We wish to determine the pressure that brings the lattice parameter a of Zr3NbO8 (I4/mmm) to 4.995 Å, to within 0.002 Å. The calculations are made in UPET 0.3.1 with PET-OMAD-S. Only the settings 0, 1.5, 3, 4.5 and 6 GPa are available for the calculations.

Our starting point is 4.5 GPa, which gives 5.006 Å. Our result is too high, and we use what is known to decide the next step. As pressure usually shortens the lattice parameters, the appropriate setting is 6 GPa. With it we obtain 4.996 Å. With this result the target is met within the tolerance. In total the search required two runs.